Here is how I looked for the thickness of a film with (10-10) faces that brings the mean nearest-neighbour distance of PtBi (NiAs type) to 2.7796 Å, within 0.0008 Å. All runs used PBEsol in VASP. For the setting itself, the options are limited to 3.8, 7.6, 11.3 and 15.1 Å.

The run at 15.1 Å came first, with 2.7835 Å.

After the first result came back too high at an end of the range, the search could only go one way. 7.6 Å was next in line and returned 2.7765 Å.

The target lies between the results at 7.6 Å and 15.1 Å, so I tried 11.3 Å, which lies between them. It gave 2.7791 Å.

That was close enough, so the search ended after three runs.